How the lattice parameter a of AlCu (C2/m) depends on share of Cu replaced by Zn: status of the search

This part concerns AlCu (C2/m). Using PBEsol calculations in VASP, I search for the share of Cu replaced by Zn at which its lattice parameter a is 11.95 Å, give or take 0.01 Å. My runs are restricted to 0, 6.67, 10 and 20 %.

At 6.67 % I get 11.98 Å. That is too high, but from one run I cannot yet say which way the setting should change. A second run at 0 % gives 11.95 Å. That is close enough to the target of 11.95 Å, and the search ends here.